Problem: which of 13 crystals that contain bismuth has a minimum direct gap of 2.41 eV, within 0.08 eV? The minimum direct gap is calculated with r2SCAN+D3(BJ) in the unnamed code, one candidate at a time. Given data: the mean nearest-neighbour distance of every candidate, taken from earlier calculations.

| candidate | mean nearest-neighbour distance (Å) |
|---|---|
| SrAgBiSe3 (P2_1/m) | 2.85 |
| BiBrO (Pnma) | 2.46 |
| Bi2Sb2Te5Se (Pm) | 3.03 |
| BiTeCl (P6_3mc) | 2.99 |
| SrBiAsO6 (P312) | 1.95 |
| NbBiC2 (P6_3mc) | 2.12 |
| BiS2 (C2/m) | 2.43 |
| Bi2Sb4Te9 (Cm) | 3.04 |
| BiBr (C2/m) | 2.94 |
| Li9Bi2Sb (Immm) | 2.82 |
| Cu2Bi2SeSO2 (P4mm) | 2.35 |
| LuBiO4 (I4_1/a) | 2.07 |
| BiCl (C2/m) | 2.83 |

Guide for the choice: in earlier results for crystals that contain bismuth, the minimum direct gap is mostly smaller where the mean nearest-neighbour distance is larger.

First comes Bi2Sb2Te5Se. Its minimum direct gap is 0.40 eV.

Below the target: a smaller mean nearest-neighbour distance is needed, and LuBiO4, at 2.07 Å, gives 1.19 eV.

Too low. Next is SrBiAsO6, chosen for its smaller mean nearest-neighbour distance of 1.95 Å, and it gives 2.38 eV.

Match found. The search is complete after three runs.